You wanted to know at which biaxial strain in the (001) plane InPt5P (P4/mmm) has a density of 17.28 g/cm³, to within 0.03 g/cm³. I ran PBEsol in VASP 6.6.1 at several settings to find out. Only -1.5, -0.75, 0, +0.75 and +1.5 % are available as settings for these runs.

At 0 %, the first result was 17.12 g/cm³. With the current value too low, and given that stretching a crystal usually lowers its density, the sensible next step was -1.5 %. It produced 17.40 g/cm³. The last two runs, joined by a straight line, point to roughly -0.86 %. I used -0.75 %, the closest available, and it gave 17.26 g/cm³. This lands close enough to the target of 17.28 g/cm³, and the search ended after three runs.